Finding the wanted elastic constant C11 among crystals of space group P-6m2 that contain carbon

Goal: among 11 crystals of space group P-6m2 that contain carbon, one with an elastic constant C11 of 466.45 GPa, within 9.00 GPa. The elastic constant C11 is calculated per candidate with MACE-MPA-0 in MACE. The table below lists the mean nearest-neighbour distance of each candidate from earlier calculations.

| candidate | mean nearest-neighbour distance (Å) |
|---|---|
| ZrTa6SiC4 | 2.304 |
| NbCrC2 | 2.118 |
| TiTa6SiC4 | 2.293 |
| HfTa6SiC4 | 2.306 |
| ZrTa8AlC6 | 2.292 |
| Nb4ZnPbC2 | 2.393 |
| TaNb4C2N3 | 2.240 |
| TiTa8AlC6 | 2.283 |
| Na6CS | 2.728 |
| Hf4ZnPbC2 | 2.464 |
| Ti4AlInC2 | 2.326 |

Earlier results for crystals of space group P-6m2 that contain carbon suggest a rule. Those with a larger mean nearest-neighbour distance mostly show a lower elastic constant C11, and this steers the choice.

For TaNb4C2N3, the first candidate, the calculation gives 540.29 GPa. This is too high, so the next candidate has a larger mean nearest-neighbour distance: Ti4AlInC2, with 2.326 Å. It gives 260.35 GPa. The last two results, joined by a straight line, point to a mean nearest-neighbour distance near 2.263 Å. Running TiTa8AlC6, whose mean nearest-neighbour distance of 2.283 Å is the nearest among those left, gives 464.85 GPa. This crystal is the one that was looked for, and the search ends.